Sought: the biaxial strain in the (0001) plane that brings the density of PtSe2 (CdI2 type) to 9.46 g/cm³, within 0.01 g/cm³. Each run uses vdW-DF-C09 in SIESTA 5.4.2. Only the settings -1.2, 0, +1.2 and +2.4 % are available for calculation, and no values in between can be run.

First, 0 %: the run gives 9.52 g/cm³. It is known that stretching a crystal usually lowers its density. Because the current value is too high, the next run used +2.4 % and obtained 9.42 g/cm³. A straight line through the last two runs reaches the target at about +1.4 %. The nearest available setting, +1.2 %, gives 9.46 g/cm³. This is within the tolerance. The search is complete after three runs.